# Picking from crystals of three elements by volume per atom

The aim is a crystal with a volume per atom of 11.219 Å³, within 0.800 Å³, chosen from 9 crystals of three elements. Candidates are calculated one by one with r2SCAN in the unnamed plane-wave code.

Each candidate comes with a known mean atomic mass, given in this table.

| candidate | structure | mean atomic mass (u) |
|---|---|---|
| GaAgTe2 | I-42d | 108 |
| TaWO4 | P-42_1m | 71 |
| YTaO4 | Pmma | 56 |
| Sr3Si2Sb4 | C2/c | 90 |
| GaAu5P | P4/mmm | 155 |
| LaLuO3 | R-3c | 72 |
| Ga2CdO4 | spinel | 45 |
| ScInSe2 | R3m | 79 |
| TiMo2N3 | P-6m2 | 47 |

Earlier results tell me that, for crystals of three elements, the volume per atom mostly follows the mean atomic mass. This guides which candidate I try next.

I start with ScInSe2, whose volume per atom comes out at 25.566 Å³.

Too high, then. I move to Ga2CdO4, whose mean atomic mass is lower at 45 u, and get 11.412 Å³.

This is near enough to 11.219 Å³, and I take this crystal as the one sought.